Shear strain between [010] and [001] required for a target mean nearest-neighbour distance in AlGaSbP (Pmm2)

The aim is to find the shear strain between [010] and [001] at which AlGaSbP (Pmm2) has a mean nearest-neighbour distance of 2.455 Å, to within 0.001 Å. Calculations were performed with PBEsol using VASP 6.6.1. Calculations are available only at the following settings: 0, +2.25, +4.5 and +6.75 %.

The run at +6.75 %, the first of the series, gives 2.442 Å.

A value that is too low at the outermost setting leaves only one direction open. This was the outcome of the first run, and the search continued with +2.25 %, which gave 2.455 Å.

The search therefore ends, having required two runs in total.